### Finding the biaxial strain in the (010) plane at which LiInSe2 (Pna2_1) reaches a given density

The problem is to find the biaxial strain in the (010) plane at which the density of LiInSe2 (Pna2_1) reaches 4.59 g/cm³, within 0.01 g/cm³. Calculations with r2SCAN+rVV10 in VASP 6.6.1 are used to answer it. Calculations are available only at the following settings: -3, -2, -1 and 0 %.

A first calculation at 0 % gives a value of 4.47 g/cm³. As the value found so far is too low and stretching a crystal usually lowers its density, the search continues with -2 %. The result at this setting is 4.55 g/cm³. Drawing a straight line through the two most recent points, we expect the target at roughly -3.0 %. The closest setting we can use is -3 %. It gives 4.59 g/cm³. This lies within the tolerance of the target, and the search ends here after three runs.